## A search among crystals that contain bromine for a prescribed shear modulus

Among 16 crystals that contain bromine, one with a shear modulus within 2 GPa of 14 GPa is sought. Calculations are performed with LDA in SIESTA for a single candidate at a time. Values of the mean nearest-neighbour distance from earlier calculations are listed below for all candidates.

```
candidate           mean nearest-neighbour distance (Å)
Li6IBrCl4 (Cmmm)                                 2.4833
Zr2BrN2Cl (R3m)                                  2.3405
Mg2AsBr (R3m)                                    2.5551
Mg4AsBr4Cl (P-6)                                 2.5615
Zn2BiBr (R3m)                                    2.6388
Hf2BrN2Cl (R3m)                                  2.3142
Zn2PBr (R3m)                                     2.3380
Mg2PBr (R3m)                                     2.4896
MgBr2 (R-3m)                                     2.6519
Sn2SbBr (P-6m2)                                  3.0862
Ba2LiBrO6 (Fm-3m)                                2.0572
Li6BrClO2 (P4/mmm)                               2.0759
Mg4AsBr5 (P-62m)                                 2.5912
Cu4Br3Cl (P-43m)                                 2.3183
CuBr (zinc blende)                               2.4015
LiCuBrCl (Pm)                                    2.3183
```

Among crystals that contain bromine, a larger mean nearest-neighbour distance has in earlier results mostly gone with a lower shear modulus, and the selection is guided accordingly.

Starting with Ba2LiBrO6, one obtains a shear modulus of 62 GPa.

As the result exceeds the target, the next candidate should have a larger mean nearest-neighbour distance. MgBr2, at 2.6519 Å, is chosen and yields 13 GPa.

This result matches the target within the tolerance, so the crystal is the one being looked for. The search required two runs.